Finding a set minimum direct gap among films with (100) faces

Target: a minimum direct gap of 1.299 eV, within 0.100 eV. Candidates: 12 films with (100) faces. Each is calculated in turn with PBE in VASP. Earlier calculations give the mean nearest-neighbour distance of each candidate:

\begin{tabular}{lrrr}
\hline
candidate & crystal structure & film & mean nearest-neighbour distance (Å) \\
\hline
Cu3I2Br(100) & Imm2 & 6.3 Å & 2.461 \\
Al3Ga2As5(100) & Imm2 & 6.1 Å & 2.470 \\
Mg3Zn2O5(100) & C2/m & 13.1 Å & 2.032 \\
Zn4HgTeSe4(100) & Imm2 & 4.2 Å & 2.451 \\
Sc2GeTe3Se(100) & Imm2 & 8.7 Å & 2.708 \\
Al2Ga3As3P2(100) & Imm2 & 4.0 Å & 2.353 \\
CdHg4Te5(100) & I-4m2 & 9.4 Å & 2.814 \\
MgNb2O6(100) & P-42\_1m & 9.5 Å & 1.879 \\
KLi2PS4(100) & I-42m & 9.8 Å & 2.307 \\
AlGa4Sb5(100) & Imm2 & 4.4 Å & 2.644 \\
ZrSiO4(100) & I-4m2 & 3.8 Å & 1.775 \\
AlGa4SbAs4(100) & Imm2 & 8.3 Å & 2.493 \\
\hline
\end{tabular}

For films with (100) faces, earlier results indicate that the minimum direct gap is mostly smaller where the mean nearest-neighbour distance is larger. The search uses this to decide which candidate to try.

The search starts with Al3Ga2As5(100). The result is 0.629 eV. This is too low. The next candidate is KLi2PS4(100), whose mean nearest-neighbour distance is smaller, at 2.307 Å. It gives 2.581 eV. By a straight line through the two latest results, the target lies near a mean nearest-neighbour distance of 2.414 Å. Zn4HgTeSe4(100) is closest among the rest, at 2.451 Å, and gives 1.665 eV. The result is above the target. Cu3I2Br(100) has a larger mean nearest-neighbour distance (2.461 Å) and is tried next. It gives 1.260 eV. This is the one that was looked for, with the target of 1.299 eV met.